# FeCo (CsCl type): adjusting biaxial strain in the (001) plane to reach a set mean nearest-neighbour distance

At what biaxial strain in the (001) plane does FeCo (CsCl type) have a mean nearest-neighbour distance of 2.417 Å, within 0.001 Å? PBEsol runs in VASP are used to find out. At -3, -2, -1 and 0 % a run is possible, and at no other setting.

Starting at 0 % yields 2.424 Å. Current value: too high. It is known that stretching a crystal usually moves its atoms apart. Accordingly, -1 % comes next and gives 2.418 Å. That is within the tolerance of the target, so the search ends.